The question here is at which strain along [100] under uniaxial stress the volume per atom of NbAl2Ni9 (P4/mmm) reaches 11.35 Å³, within 0.01 Å³. We answer it with PET-MAD-S 1.6 calculations in UPET. Keep in mind that calculations can be run only at -1.5, -0.75, 0, +0.75 and +1.5 %, so the answer has to be one of these settings.

A first run at 0 % yields 11.32 Å³. The result so far is too low, and stretching a crystal usually gives it more volume. On that basis the search continues with +1.5 %, which returns 11.38 Å³. A straight line through the last two runs reaches the target at about +0.75 %. The nearest available setting is +0.75 %, which gives 11.35 Å³. The result lies within the tolerance, which completes the search after three runs.